Biaxial strain in the (0001) plane and the volume per atom of MgCdSeS (P3m1)

Calculations with PBEsol in GPAW 26.7.0 are used to determine the biaxial strain in the (0001) plane at which MgCdSeS (P3m1) has a volume per atom of 25.11 Å³, within 0.03 Å³. Calculations are available only at -0.75, 0, +0.75 and +1.5 %, so the question can be answered only for these settings.

For the first run, at 0 %, the value obtained is 25.32 Å³. As the result is too high and stretching a crystal usually gives it more volume, the search moves to −0.75 %. That run gives 25.12 Å³. With this value inside the tolerance, no further runs are needed.